Candidates are drawn from 9 crystals that contain gallium, and for each in turn the elastic constant C44 is calculated with PET-OMat-S in UPET 0.3.1. The aim is a value of 19.90 GPa, within 3.00 GPa.

Earlier calculations give the volume per atom of every candidate, as set out in the following table.

| candidate | volume per atom (Å³) |
|---|---|
| YGaN2 (R-3m) | 12.220 |
| NbGaNi2 (P4/mmm) | 13.307 |
| SrGaNi2Si (I4mm) | 17.632 |
| NaGaS2 (I4/mcm) | 20.800 |
| VGaO3 (R32) | 10.440 |
| Ga2Fe3Co3C (P4mm) | 11.137 |
| AlGa5As2P4 (P3m1) | 22.167 |
| AlGa3InP5 (R3m) | 21.931 |
| Ga2FeO4 (spinel) | 11.077 |

Earlier results for crystals that contain gallium show that those with a larger volume per atom mostly have a lower elastic constant C44. This guides the choice of candidate.

For VGaO3, the first candidate, the elastic constant C44 comes out at 71.49 GPa.

With the result above the target, NaGaS2 follows, having a volume per atom of 20.800 Å³, which is larger. Its result is 11.11 GPa.

From the last two results, a linear estimate suggests a volume per atom of about 19.292 Å³. The remaining candidate nearest to this is SrGaNi2Si (17.632 Å³), giving 28.37 GPa.

The volume per atom of the wanted crystal should lie between 17.632 Å³ and 20.800 Å³, on the evidence of the results so far and the rule behind the search. No untried candidate is to be found there, so the search stopped after three runs. The nearest result was 28.37 GPa, for SrGaNi2Si.